Among 11 point defects in crystals that contain arsenic, one with a change in volume per atom of 2.21 %, within 0.09 %, is sought. Candidates are calculated one at a time with r2SCAN in GPAW.

The following values of distance to the site's neighbours for the candidates come from earlier calculations.

```
candidate	crystal structure	defect	mean distance to neighbours (Å)
B3Sb2As	P3m1	25% C	2.0373
Al2AsP	P-4m2	25% Te	2.7038
Ga2CuAsSe2	I-4m2	Sn-doped, cell of 54 atoms	2.5174
Ga3SbAs2	P3m1	Te-doped, cell of 36 atoms	2.7044
Al2GaAs3	P3m1	Te-doped, cell of 24 atoms	2.6817
GaIn2SbAs2	P3m1	25% Sn	2.6680
Al4As3P	Amm2	Te-doped, cell of 32 atoms	2.6951
Al5GaAs6	Cm	Ge-doped, cell of 36 atoms	2.4402
Al4AsP3	R3m	Ge-doped, cell of 32 atoms	2.4641
Al3GaSb3As	R3m	16.7% Sn	2.6410
In4AsP3	P-43m	Sn-doped, cell of 32 atoms	2.7211
```

Among point defects in crystals that contain arsenic, a larger distance to the site's neighbours mostly goes with a larger change in volume per atom, according to earlier results. The choice of candidate follows this.

The search starts with Al2AsP with 25% Te, which gives 2.65 %.

That is too high, so a crystal with a smaller distance to the site's neighbours comes next: Te-doped Al2GaAs3, with 2.6817 Å. It gives 2.75 %.

Against expectation, the value for Te-doped Al2GaAs3 moves off target. Other factors besides distance to the site's neighbours play a part, and the search goes on. Since the value is too high, Al3GaSb3As with 16.7% Sn follows, with its smaller distance to the site's neighbours of 2.6410 Å. The result is 0.28 %.

The result is too low. Next is GaIn2SbAs2 with 25% Sn, whose distance to the site's neighbours is larger at 2.6680 Å, and it gives 2.25 %.

It is therefore the crystal that was sought, and no further candidates need checking.